This search determined the biaxial strain in the (100) plane at which the minimum direct gap of WMo3Se3S5 (Cm) equalled 1.35 eV within 0.02 eV, using GFN1-xTB in tblite 0.8.0. Structural relaxation had been carried out earlier with a different method, PBE+D3(BJ). The runs were restricted to the following settings: 0, +0.8, +1.6 and +2.4 %.

The run at +1.6 % came first and gave 1.45 eV. The value lay above the target. Since a single run gave no direction, a second was made at 0 %, giving 1.67 eV. A linear estimate from the last two runs gave about +2.33 %, and the calculation was therefore made at +2.4 %, the nearest setting, yielding 1.36 eV. The target of 1.35 eV was thereby met within the tolerance, and the search ended after three runs.

The runs described above are listed below in the order in which they were made.

```
strain (%)  minimum direct gap (eV)
1.6                            1.45
0                              1.67
2.4                            1.36
```